The question here is which of the 11 films with (10-10) faces comes to a surface energy of 0.8 J/m², to within 0.1 J/m². Calculations are done one candidate at a time, with PET-OMat-S in UPET 0.3.1. Earlier calculations give the following values of mean nearest-neighbour distance for the candidates:

| candidate | crystal structure | film | mean nearest-neighbour distance (Å) |
|---|---|---|---|
| SnPb2Te2Se(10-10) | P-3m1 | 11.8 Å | 3.017 |
| CuAuSb2(10-10) | P-3m1 | 7.4 Å | 2.659 |
| AlIr2Si2(10-10) | P-3m1 | 10.7 Å | 2.402 |
| RbMnBr3(10-10) | P6_3/mmc | 19.8 Å | 2.893 |
| Mg2Zn(10-10) | P-62m | 18.5 Å | 2.867 |
| PdPtSi(10-10) | P-62m | 22.4 Å | 2.437 |
| Al(10-10) | hcp | 4.9 Å | 2.778 |
| MgGaAu2(10-10) | P6_3/mmc | 3.8 Å | 2.700 |
| MgTe(10-10) | NiAs type | 7.3 Å | 2.935 |
| FePd(10-10) | NiAs type | 6.9 Å | 2.582 |
| CrSb(10-10) | NiAs type | 3.5 Å | 2.687 |

Earlier work on films with (10-10) faces suggests that their mean nearest-neighbour distances and surface energies mostly move in opposite directions, a larger mean nearest-neighbour distance going with a lower surface energy. That guided the selection here.

1. PdPtSi(10-10) is calculated first and gives 1.5 J/m².
2. To bring the value down, a candidate with a larger mean nearest-neighbour distance is needed. CrSb(10-10), whose mean nearest-neighbour distance is 2.687 Å, gives 0.9 J/m².

This crystal is therefore the one sought, and the search ends here.